We want the strain along [001] under uniaxial stress at which HfAl3 (I4/mmm) has a volume per atom of 16.590 Å³, to within 0.020 Å³. To find it we run PBEsol in VASP at several settings. The setup allows runs at -2, -1, 0, +1 and +2 % and at nothing in between.

Our first setting is 0 %. It gives 16.780 Å³. The value so far is too high. Since stretching a crystal usually gives it more volume, the next setting to try is -2 %, which gives 16.582 Å³. This is within the tolerance, and the search is complete after two runs.